Task: find which of 11 crystals of space group R-3m that contain nitrogen has a minimum direct gap of 1.24 eV, within 0.06 eV. The minimum direct gap is calculated for one candidate at a time with r2SCAN+rVV10 in VASP. Structure relaxation was done separately, with PBE. Each candidate is listed with its known mean atomic mass:

```
candidate   mean atomic mass (u)
ZrRuN2                     55.08
MgZrN2                     35.89
Hf5SiN8                    73.76
Sc8AlBN10                  26.88
ScAl6InN8                  27.11
ScGa6InN8                  43.14
Si5GeN8                    23.22
Sc2In3N5                   50.44
Sc8AlInN10                 32.08
Zr5SiN8                    42.59
Lu3Sc2N5                   68.49
```

Earlier results for crystals of space group R-3m that contain nitrogen indicate that those with a higher mean atomic mass mostly have a smaller minimum direct gap, and the search uses this. Sc8AlInN10 comes first and gives 1.58 eV. The result lies above the target, so the search moves to a higher mean atomic mass. Zr5SiN8, at 42.59 u, gives 1.28 eV. This is the crystal being looked for. The search ends after two runs.